### Biaxial strain in the (0001) plane needed for the target mean nearest-neighbour distance of WMoTeS3 (P3m1)

At which biaxial strain in the (0001) plane does the mean nearest-neighbour distance of WMoTeS3 (P3m1) come to 2.4448 Å, within 0.0010 Å? We answer this with PBE+D3(BJ) calculations in GPAW. Runs are possible only at -4.5, -3, -1.5 and 0 %.

Run 1 at 0 % gives 2.4623 Å.
The value so far is too high. Since stretching a crystal usually moves its atoms apart, the next run used −1.5 %, which gave 2.4529 Å.
A straight line through the last two runs reaches the target at about −2.8 %. The nearest available setting, −3 %, gives 2.4442 Å.
This is close enough to the target, and the search ends after three runs.